### The band gap of crystals that contain scandium and the search for a set value

We have 13 crystals that contain scandium. We want one whose band gap is 1.43 eV, give or take 0.10 eV. The band gap comes from PBE calculations in Quantum ESPRESSO, one crystal after another. Each candidate's mean nearest-neighbour distance has been calculated before. The values are listed below.

| candidate | mean nearest-neighbour distance (Å) |
|---|---|
| ScSb (rock salt) | 2.941 |
| YSc (R-3m) | 3.404 |
| Sc2TaNbO8 (P2) | 1.956 |
| ScTiFe2O6 (R3) | 1.971 |
| Sc2CO (P-6m2) | 2.197 |
| Y2ScAlN4 (I4/mmm) | 2.281 |
| Y3Sc2AlN6 (P3m1) | 2.306 |
| NaSc2CuO4 (C2/m) | 1.988 |
| Sc2FeCoRh2 (C2/m) | 2.586 |
| ScTaO4 (I4_1/a) | 1.950 |
| ScGa3Cu4O8 (P-3m1) | 1.907 |
| Sc2AlInN4 (P2/m) | 2.195 |
| ScTaO4 (I-4m2) | 2.000 |

We use a trend from earlier results. In crystals that contain scandium, the band gap is mostly smaller when the mean nearest-neighbour distance is larger.

We calculate ScSb first. It gives 0.00 eV.

Below the target. Next candidate: Sc2FeCoRh2, with a smaller mean nearest-neighbour distance of 2.586 Å. Result: 0.00 eV.

The result is below the target. Next: a crystal with a smaller mean nearest-neighbour distance, namely Sc2AlInN4 (2.195 Å). Result: 1.45 eV.

That matches the target. The search stops here.